Among 14 crystals of space group R3m, we look for a band gap of 0.743 eV within 0.100 eV. Candidates are run one after another, with HSEsol in VASP. The relaxed structures come from PBEsol. For all candidates, the mean atomic mass is known in advance:

| candidate | mean atomic mass (u) |
|---|---|
| Al3Ga4P7 | 41.19 |
| Al3Ga4As7 | 63.16 |
| B2PN | 16.65 |
| LiGaS2 | 35.20 |
| AlBSbAs | 58.62 |
| MgGeN2 | 31.24 |
| ScZnAlO4 | 28.76 |
| CdHgSeS | 106.01 |
| Pb2TeS | 143.51 |
| TiSn3TeSe3S4 | 74.73 |
| In2AsP | 83.88 |
| Al2AsP | 39.96 |
| GaInSbAs | 95.31 |
| ZnS | 48.72 |

For crystals of space group R3m, those with a higher mean atomic mass mostly have a smaller band gap. We use this to choose the next candidate. The search begins with LiGaS2. The result is 1.670 eV. The value is above the target. We move to a higher mean atomic mass and try Al3Ga4As7 (63.16 u), which gives 1.649 eV. Too high. Next is GaInSbAs, whose mean atomic mass is higher, at 95.31 u. The result is 0.456 eV. From the last two results, a straight line gives about 87.58 u for the mean atomic mass. We take In2AsP (83.88 u) and get 0.770 eV. This crystal is the one we were looking for.